The strain along [11-20] under uniaxial stress at which the mean nearest-neighbour distance of CdHgS2 (P3m1) reaches 2.5302 Å, within 0.0001 Å, is sought by calculations with Stillinger-Weber in LAMMPS 22 Jul 2025. Calculations are available for -2, -1, 0, +1 and +2 % only.

A first run at -2 % gives 2.5172 Å. It is known that stretching a crystal usually moves its atoms apart. As the current value is too low, 0 % is run next and gives 2.5297 Å.

Since the last step fell short, the setting is moved further in the same direction, to +1 %. This yields 2.5299 Å. The target is estimated at about +2.5 % by a straight line through the last two points. A run at +2 %, the nearest available setting, gives 2.5302 Å. With this, the tolerance is satisfied. In total, four runs were made.

Each run described above is listed in the table, in order of execution.

| strain (%) | mean nearest-neighbour distance (Å) |
|---|---|
| -2 | 2.5172 |
| 0 | 2.5297 |
| 1 | 2.5299 |
| 2 | 2.5302 |